Finding the pressure that gives GeN2 (Pa-3) a chosen minimum direct gap

We seek the pressure at which GeN2 (Pa-3) has a minimum direct gap of 4.603 eV, to within 0.040 eV, and determine it with HSE06 calculations in the unnamed plane-wave code. A word on the structures: they were relaxed with r2SCAN before the calculations reported here. For this question the available settings are 0, 5, 10, 15 and 20 GPa, and the answer must be drawn from among them.

We begin at 0 GPa and obtain 4.372 eV.

A value that is too low at the very edge of the range leaves only one side to search. Of the settings on that side, 10 GPa comes next. It gives 4.843 eV.

A straight line through the last two runs reaches the target at about 4.9 GPa. The nearest setting available is 5 GPa, which gives 4.616 eV.

With this result inside the tolerance, the search is complete. It took three runs.